## Picking out one of the crystals that contain mercury by its bulk modulus

Goal: find a crystal among 14 crystals that contain mercury with a bulk modulus of 42.15 GPa ± 0.60 GPa. Each candidate gets its own PBE run in VASP 6.6.1.

We already have the volume per atom for all candidates from earlier calculations:

| candidate | volume per atom (Å³) |
|---|---|
| CdHg2S3 (P3m1) | 26.72 |
| Cd4Hg2Te5S (P3m1) | 34.75 |
| Mg2HgTe2Se (I-4m2) | 32.49 |
| HgZnTe2 (P-4m2) | 33.03 |
| CdHg2Se3 (P3m1) | 30.51 |
| MgCd2HgS4 (Amm2) | 25.51 |
| CuAgHgI4 (P222) | 37.63 |
| CdHgS2 (P3m1) | 26.57 |
| CdHgTeS (Pmm2) | 31.20 |
| Cd2HgSe3 (P3m1) | 30.17 |
| ZnCdHgTe3 (Imm2) | 34.10 |
| Mg2Hg2SeS3 (P3m1) | 25.89 |
| Zn2HgTe2Se (I-4m2) | 29.68 |
| ZnHgTeS (P-4m2) | 28.01 |

Past results on crystals that contain mercury point one way. A larger volume per atom usually comes with a lower bulk modulus, and that helps decide what to try.

I started with CdHg2S3, which gives a bulk modulus of 51.43 GPa.

That's too high, so next is a crystal with a larger volume per atom: CdHg2Se3, at 30.51 Å³. It gives 43.41 GPa.

A linear estimate from the two most recent results suggests a volume per atom of approximately 31.11 Å³. The nearest remaining candidate is CdHgTeS, with 31.20 Å³, which yields 42.32 GPa.

That is the one. Finished after three runs.